# Matching a wanted Young's modulus within crystals of three elements

SevenNet-l3i5 calculations in SevenNet, one candidate at a time, are used to find which of 12 crystals of three elements has a Young's modulus of 94.87 GPa to within 10.00 GPa.

The table lists the mean nearest-neighbour distance of each candidate, taken from earlier calculations.

```
candidate              mean nearest-neighbour distance (Å)
Ta7CrN8 (P-3m1)                                      2.220
Ti2GaN (R3m)                                         2.258
ZrHfN2 (C2)                                          2.251
In3As2P (Imm2)                                       2.618
Ga2InN3 (P6_3mc)                                     1.993
Co2Rh3Ru (C2/m)                                      2.589
La4Se3N2 (Pnnm)                                      2.623
Ta6HgSn (Pm-3)                                       2.727
AlIn4P5 (R3m)                                        2.514
MnPtSb (half-Heusler)                                2.699
Cu2IBr (Pmc2_1)                                      2.533
Fe3Ni5B4 (Pm)                                        2.089
```

Earlier results for crystals of three elements show that those with a larger mean nearest-neighbour distance mostly have a lower Young's modulus. This guides the choice of the next candidate. ZrHfN2 is calculated first and gives 316.35 GPa. Too high. Ta6HgSn, whose mean nearest-neighbour distance is 2.727 Å, is larger in mean nearest-neighbour distance and gives 100.00 GPa. That is within the tolerance around the target of 94.87 GPa, so this crystal is the answer. The search took two runs.